## Crystals that contain titanium: search by volume per atom

This search goes through 13 crystals that contain titanium until one reaches a volume per atom of 21.910 Å³ within 0.400 Å³. Calculations use PET-MAD-S 1.6 in UPET, one candidate at a time.

The candidates and their known mean atomic masses are listed here.

```
candidate   structure  mean atomic mass (u)
TiTaSi4          F222                  56.9
TiRh        CsCl type                  75.4
TiTa        CsCl type                 114.4
Ti4NbN5          R-3m                  35.4
TiP         rock salt                  39.4
TiTaSi4          P2/c                  56.9
TiAlRu2        P4/mmm                  69.2
Sr2CaTi3O9     P4/mmm                  33.5
MgTi4InC2       P-6m2                  44.3
TiNb2N3          Immm                  45.9
TiPbTeO2       P4/mmm                  82.9
HfTiSe4            Pc                  90.4
TiVCN          P4/mmm                  31.2
```

The choice of candidate follows a trend seen in earlier results for crystals that contain titanium: a higher mean atomic mass mostly comes with a larger volume per atom. First, Sr2CaTi3O9 is calculated, giving a volume per atom of 11.748 Å³. That is too low, so a crystal with a higher mean atomic mass comes next: HfTiSe4, with a mean atomic mass of 90.4 u. It gives 21.658 Å³. This is the crystal the search was looking for.